Runs with PBE in VASP 6.6.1 determine at which biaxial strain in its plane the minimum direct gap of BiSbTeSe2 (single layer) comes to 1.04 eV, within 0.01 eV. Calculations can be run at 0, +1, +2 and +3 % only.

At 0 % the result is 1.18 eV. Because the first run, at the end of the range, already came out too high, the search moves to the remaining side and continues with +1 %: 1.13 eV. A linear estimate through the last two results gives about +2.8 %. Nearest available is +3 %: 1.04 eV. The result is within the tolerance, and the search stops.